The task is to find a minimum direct gap of 1.390 eV, within 0.040 eV, among 13 crystals that contain molybdenum. Candidates are calculated one at a time using LDA in SIESTA. Before these calculations, all structures were relaxed with a different method, r2SCAN+rVV10. The following table gives the known mean atomic mass for all candidates.

| candidate | structure | mean atomic mass (u) |
|---|---|---|
| Mo4Te7Se | Cm | 113.00 |
| Mo2TeSe3 | P3m1 | 92.74 |
| WMoO6 | Pmn2_1 | 46.97 |
| Hg2MoO4 | C2/c | 80.16 |
| MoTe4Br | P-1 | 114.38 |
| WMo3S8 | Pmm2 | 60.68 |
| WMo3Se8 | Imm2 | 91.95 |
| Mo4TeS7 | R3m | 61.32 |
| MoSe2 | P6_3/mmc | 84.63 |
| W3MoTe8 | Imm2 | 139.02 |
| MoS3 | Pnma | 48.03 |
| WMo3Te8 | Imm2 | 124.37 |
| WMoTe4 | Cm | 131.70 |

For crystals that contain molybdenum, earlier results link a higher mean atomic mass to a smaller minimum direct gap in most cases. Candidates are picked with this in mind. The first candidate is Mo2TeSe3, and its minimum direct gap comes out as 0.968 eV. The value is short of the target, so we pick Mo4TeS7, whose mean atomic mass is lower at 61.32 u. The calculation gives 1.511 eV. The result exceeds the target. We move to a higher mean atomic mass and take Hg2MoO4 (80.16 u), which yields 1.760 eV. Contrary to the rule of thumb, the result for Hg2MoO4 is further from the target. So the mean atomic mass does not fully determine the outcome. The search goes on. Since the value is above the target, we turn to WMo3Se8, with a higher mean atomic mass of 91.95 u. It returns 1.322 eV. The straight line through the last two results reaches the target at a mean atomic mass of about 90.12 u. Next is MoSe2, whose mean atomic mass of 84.63 u is nearest, and the result is 1.395 eV. The result is close enough to 1.390 eV, and this crystal completes the search.